At which biaxial strain in the (100) plane does the volume per atom of ZrTiO4 (Cmmm) reach 11.687 Å³, within 0.020 Å³? We answered this with calculations using optB88-vdW in SIESTA. The available runs are restricted to -2.4, -1.6, -0.8 and 0 %, and intermediate settings were not computed.

The first run, at -2.4 %, gives 11.391 Å³.

Given that stretching a crystal usually gives it more volume, a value that is too low points toward -0.8 %, and the run there gave 11.681 Å³. The result falls within the tolerance, so no further runs are needed. In total the search took two runs.